Using rigid-ion Morse in LAMMPS 22 Jul 2025, I look for the pressure at which MgO (rock salt) reaches a mean nearest-neighbour distance of 2.108 Å, within 0.002 Å. Available settings: 0, 3, 6 and 9 GPa. Calculations at other settings are not possible.

The first run, at 0 GPa, gives 2.120 Å.
So far the result is too high. Because pressure usually brings the atoms closer together, the next run used 3 GPa. It gives 2.108 Å.
It matches the target of 2.108 Å within the tolerance. Search complete.